The question is which pressure gives Sc2Sn2O7 (Fd-3m) a minimum direct gap of 3.145 eV, within 0.010 eV. Runs at several settings with PBEsol in CP2K answer it. For reference, the available settings are 0, 3, 6 and 12 GPa, and no others.

At 3 GPa, the first calculation yields 3.080 eV. With the value too low and only one point so far, we add a run at 12 GPa, which gives 3.271 eV. The last two points define a straight line that meets the target at about 6.1 GPa. At 6 GPa, the closest available setting, the value is 3.149 eV. The result meets the target within the tolerance, which ends the search after three runs.